Among 11 crystals that contain indium, one with a Young's modulus of 121 GPa is sought. The tolerance is 4 GPa. Candidates are calculated one after the other with PBEsol in VASP. Earlier calculations give the formation energy of each candidate. The table lists them.

<table>
<tr><th>candidate</th><th>formation energy (eV/atom)</th></tr>
<tr><td>GaIn2Sb2As (I-4m2)</td><td>−0.113</td></tr>
<tr><td>Sc3InB (Pm-3m)</td><td>−0.413</td></tr>
<tr><td>Sc2GaInO6 (P-3m1)</td><td>−2.558</td></tr>
<tr><td>In2CuAu (P-3m1)</td><td>−0.119</td></tr>
<tr><td>In5Sb3As2 (Imm2)</td><td>−0.111</td></tr>
<tr><td>ScAlIn2N4 (Cmmm)</td><td>−0.655</td></tr>
<tr><td>AlIn2SbP2 (I-4m2)</td><td>−0.201</td></tr>
<tr><td>In2SbP (R-3m)</td><td>−0.009</td></tr>
<tr><td>Y2GaInO6 (R3)</td><td>−2.680</td></tr>
<tr><td>In4SbAsP2 (P-42m)</td><td>−0.133</td></tr>
<tr><td>GaInAg2O4 (P2/m)</td><td>−1.192</td></tr>
</table>

Earlier results for crystals that contain indium show a trend. Those with a higher formation energy mostly have a lower Young's modulus. This guides the choice. The rule applies only to crystals that contain indium. The search starts with GaInAg2O4. The result is 107 GPa. The value falls short. A lower formation energy should help. Sc2GaInO6 has −2.558 eV/atom and gives 122 GPa. This crystal is the one sought. The search ends.